Using PBE in the unnamed code, we calculate the estimated Vickers hardness of one candidate after another from 11 crystals that contain phosphorus until one comes within 0.2 GPa of 6.4 GPa. The following table shows the volume per atom of the candidates, as found in earlier calculations.

| candidate | structure | volume per atom (Å³) |
|---|---|---|
| Al4AsP3 | Amm2 | 21.50 |
| Al5InAs5P | Cm | 23.91 |
| In2AsP | R3m | 27.99 |
| Ga3In2P5 | C2 | 22.94 |
| GaAlP2 | Pmn2_1 | 20.88 |
| AlGaPN | Pmm2 | 15.52 |
| B4SbAs2P | Pmm2 | 14.35 |
| AlIn5SbAs3P2 | P1 | 28.42 |
| AlIn2P3 | P3m1 | 24.48 |
| AlIn2AsP2 | P3m1 | 25.42 |
| In6SbAs2P3 | P31m | 29.03 |

Among crystals that contain phosphorus, a larger volume per atom has mostly gone together with a lower estimated Vickers hardness in earlier results, and this is used to choose among the candidates. For the first candidate, AlIn2AsP2, the estimated Vickers hardness comes out at 4.9 GPa. Since the value falls short of the target, the next candidate should have a smaller volume per atom. This is Al5InAs5P, at 23.91 Å³, which yields 5.8 GPa. The last two results, taken on a straight line, point to a volume per atom of about 22.90 Å³. We therefore take Ga3In2P5, whose volume per atom of 22.94 Å³ is nearest, and obtain 6.3 GPa. That matches the target, 6.4 GPa, and the search ends here.